This section follows a search through 14 crystals that contain lutetium for a band gap of 3.304 eV, with a tolerance of 0.100 eV, where each candidate was calculated in turn with mBJ in VASP 6.6.1. Each structure entered these calculations after a prior relaxation with r2SCAN. For every candidate, the table below gives the mean atomic mass, which was known beforehand.

| candidate | mean atomic mass (u) |
|---|---|
| Lu3Al4InO12 (R3) | 46.98 |
| LaLu2AlO6 (R3) | 61.18 |
| Cs2LiLuCl6 (R-3m) | 66.04 |
| Lu2Y2S5O (C2) | 70.41 |
| LuScO3 (R3) | 53.58 |
| LuScO3 (R-3) | 53.58 |
| LuScTaNbO8 (P2) | 51.81 |
| La2LuY3O9 (P3m1) | 57.57 |
| Lu2YSc3O9 (P3m1) | 47.85 |
| LuTaO4 (P-4m2) | 69.99 |
| Lu4Cu4Se7S (Imm2) | 96.18 |
| LuAlGa2O6 (Cm) | 43.74 |
| LuTlSe2 (R-3m) | 134.32 |
| LuNbO4 (P-4m2) | 55.31 |

Since earlier results for crystals that contain lutetium mostly pair a higher mean atomic mass with a smaller band gap, candidates were chosen with this in mind. Lu4Cu4Se7S is taken first, and its band gap comes to 1.868 eV. Being too low, the result leads to Lu2Y2S5O, a candidate with a lower mean atomic mass of 70.41 u. Its calculation gives 3.300 eV. This is the crystal the search was looking for, so no further candidates were examined.